At which biaxial strain in the (0001) plane does the maximum zone-centre phonon frequency without LO shift of Sr2SiCO6 (R32) come to 1342 cm⁻¹, within 1 cm⁻¹? To answer this, PBE calculations are run in VASP at several settings. Runs are available only at the following settings: 0, +1, +2 and +3 %.

A first run is made at 0 %. It gives 1362 cm⁻¹. The first run used the setting at one end of the available range, and its result was too high. Only settings on one side of it remain, so the next run uses +2 %, which gives 1349 cm⁻¹. The last two results define a straight line that reaches the target at about +3.1 %. Since the closest setting available is +3 %, the next run uses it and gives 1342 cm⁻¹. The search is complete after three runs, because this value is within the tolerance.

The runs discussed so far appear below, listed in the order in which they were made.

<table>
<tr><th>strain (%)</th><th>max. phonon at Γ, no LO shift (cm⁻¹)</th></tr>
<tr><td>0</td><td>1362</td></tr>
<tr><td>2</td><td>1349</td></tr>
<tr><td>3</td><td>1342</td></tr>
</table>